## Density of states near the Fermi level across crystals of space group R3m

The question is which of 10 crystals of space group R3m has a density of states near the Fermi level of 0.233 states/eV per atom, within 0.010 states/eV per atom. I calculated the density of states near the Fermi level for one candidate at a time, with PBEsol+D3(BJ) in GPAW 26.7.0. The structures were not relaxed with the method used here. That step was done with PBEsol. This table lists the known mean atomic mass of every candidate.

```
candidate  mean atomic mass (u)
GaInSbN                    80.1
SiPbAs2                    96.3
HgGeSb2                   129.2
ZnSiAs2                    60.8
SnPbAs2                   118.9
GePbAs2                   107.4
Mg2Ag2CO                   48.7
TlAgSe2                   117.5
ZnSiP2                     38.9
In2TeC                     92.3
```

Among crystals of space group R3m, a higher mean atomic mass mostly goes with a higher density of states near the Fermi level. That is what earlier results show. It guided my choice here.

I started with ZnSiP2, which gives 0.145 states/eV per atom. That is too low. So the next candidate has a higher mean atomic mass: Mg2Ag2CO, at 48.7 u. It gives 0.236 states/eV per atom. So this is the crystal that meets 0.233 states/eV per atom.